One of 12 crystals of space group P-43m is wanted with a transverse speed of sound of 5.08 km/s, within 0.10 km/s. Candidates are calculated one at a time with GFN1-xTB, using tblite 0.8.0.

Earlier calculations already provide the volume per atom of each candidate, listed in the table below.

| candidate | volume per atom (Å³) |
|---|---|
| Ge3C5 | 10.4 |
| Si7Sn | 23.0 |
| Ti4GeC3 | 15.0 |
| Ga3AlAs4 | 23.4 |
| Cu3AgCl4 | 22.3 |
| Si3SnC4 | 11.7 |
| SiGe4Sn3 | 26.7 |
| Ge7Sn | 25.2 |
| Si3C5 | 9.7 |
| Ge5Sn3 | 27.1 |
| Ag3AuCl4 | 27.7 |
| Al4AsP3 | 21.4 |

Earlier results for crystals of space group P-43m offer a useful guide: among them, a larger volume per atom mostly goes with a lower transverse speed of sound. That pattern shapes the choice of which candidate to try.

The search starts with Si3C5, which gives 7.44 km/s.

Being too high, the result points towards a larger volume per atom, so Al4AsP3 is tried next. Its volume per atom is 21.4 Å³, and it yields 3.66 km/s.

A linear estimate places the target at a volume per atom of around 17.0 Å³, so the next candidate is Ti4GeC3, whose volume per atom is 15.0 Å³. It gives 2.32 km/s.

The result for Ti4GeC3 moved away from the target, against the rule of thumb, so the volume per atom is evidently not all that counts. The search goes on. Being too low, the result points towards a smaller volume per atom, so Ge3C5 is tried next. Its volume per atom is 10.4 Å³, and it yields 5.06 km/s.

With that, the target of 5.08 km/s is met within the tolerance, and the search has found its crystal after four runs.